Locating, among crystals that contain palladium, a crystal of given density of states near the Fermi level

Which of 9 crystals that contain palladium reaches a density of states near the Fermi level of 0.375 states/eV per atom, within 0.060 states/eV per atom? To answer this, I computed the density of states near the Fermi level of one candidate at a time with PBEsol in CP2K 2026.2. The structures used here had been relaxed with LDA in advance.

The following table lists the mean atomic mass, already known for every candidate.

```
candidate         mean atomic mass (u)
Ag3Pd3Sn2 (Pmm2)                 110.0
Pd3Ir (P-3m1)                    127.9
NiPdGe2 (P2_1/m)                  77.6
Pd2Si (P-62m)                     80.3
Co2PdSi6 (P-3m1)                  43.6
NiPdSi2 (P4mm)                    55.3
Pd2GeSn (Pmn2_1)                 101.0
PdPt (R-3m)                      150.8
PdPtSi2 (Pmn2_1)                  89.4
```

Within crystals that contain palladium, earlier calculations show that the density of states near the Fermi level mostly rises together with the mean atomic mass, such that a higher mean atomic mass means a higher density of states near the Fermi level. The search followed this trend.

1. I began with PdPtSi2 and found a density of states near the Fermi level of 0.226 states/eV per atom.
2. The result lies below the target, which calls for a higher mean atomic mass. I took Pd2GeSn, at 101.0 u, and its calculation gave 0.225 states/eV per atom.
3. For Pd2GeSn the value moved away from the target rather than toward it. The mean atomic mass therefore does not account for everything, but I kept using it as a guide. With the result too low, I selected Ag3Pd3Sn2, which has a higher mean atomic mass of 110.0 u. It yielded 0.381 states/eV per atom.

With this result inside the tolerance, I identified this crystal as the one sought.